We look for the biaxial strain in the (0001) plane at which GaInSbAs (P3m1) has a density of 5.37 g/cm³. A result within 0.01 g/cm³ of this counts as a match. All runs use PBE in VASP. Before we look for an answer, keep in mind that calculations can only be run at a fixed set of settings, namely -3.6, -2.4, -1.2 and 0 %.

Our first calculation is at 0 %, and the result is 5.27 g/cm³. At this point the result is too low. Here a basic fact helps us: stretching a crystal usually lowers its density. Following it, we choose -2.4 % for the next run and obtain 5.46 g/cm³. A linear estimate from the last two runs puts the target at about -1.3 %. The nearest setting we can use is -1.2 %, which gives 5.37 g/cm³. We have reached 5.37 g/cm³ within the tolerance, and the search ends here.